Searching over biaxial strain in the (010) plane for a target density in Hf2TiWO8 (C2/m)

Using PBE in Quantum ESPRESSO 7.5, I searched for the biaxial strain in the (010) plane that brings the density of Hf2TiWO8 (C2/m) to 8.223 g/cm³, within 0.020 g/cm³. The settings are limited to -0.8, 0, +0.8 and +1.6 %, so any run has to use one of them.

I began with a run at 0 % and got 8.254 g/cm³. The value so far is too high. Since stretching a crystal usually lowers its density, I moved to +0.8 %, which gave 8.174 g/cm³. No setting met the tolerance. The target of 8.223 g/cm³ lies between the results for 0 % and +0.8 %, which are neighbouring settings, but neither result is close enough. The closer of the two is 0 %, at 8.254 g/cm³. A straight line between the two results reaches the target at about +0.31 %.